Which of the 10 crystals that contain gold has a maximum zone-centre phonon frequency without LO shift of 168.54 cm⁻¹, to within 10.00 cm⁻¹? The maximum zone-centre phonon frequency without LO shift is calculated for one candidate at a time with optB88-vdW in SIESTA.

Earlier calculations give the following values of mean nearest-neighbour distance for the candidates.

```json
[
  {"candidate": "Li2Au3H6 (C2/m)", "mean nearest-neighbour distance (Å)": 1.7613},
  {"candidate": "AuO2 (R-3m)", "mean nearest-neighbour distance (Å)": 2.1468},
  {"candidate": "LiMgAuSn (F-43m)", "mean nearest-neighbour distance (Å)": 2.9091},
  {"candidate": "Ag3AuCl4 (P-43m)", "mean nearest-neighbour distance (Å)": 2.6127},
  {"candidate": "Li2GaAu (F-43m)", "mean nearest-neighbour distance (Å)": 2.7058},
  {"candidate": "Al2Au (antifluorite)", "mean nearest-neighbour distance (Å)": 2.6483},
  {"candidate": "AgAu2Pd (F-43m)", "mean nearest-neighbour distance (Å)": 2.8230},
  {"candidate": "Ag3Au (Cu3Au type)", "mean nearest-neighbour distance (Å)": 2.9380},
  {"candidate": "RbKAu2 (Heusler)", "mean nearest-neighbour distance (Å)": 3.4144},
  {"candidate": "MnAu2 (I4/mmm)", "mean nearest-neighbour distance (Å)": 2.7734}
]
```

For crystals that contain gold, earlier calculations indicate that a lower maximum zone-centre phonon frequency without LO shift mostly accompanies a larger mean nearest-neighbour distance. The candidates are ranked accordingly.

The first candidate is MnAu2, with a calculated maximum zone-centre phonon frequency without LO shift of 183.61 cm⁻¹. The result lies above the target. We therefore move to a larger mean nearest-neighbour distance and try AgAu2Pd (2.8230 Å), which gives 170.50 cm⁻¹. With this result inside the tolerance, the crystal sought has been found.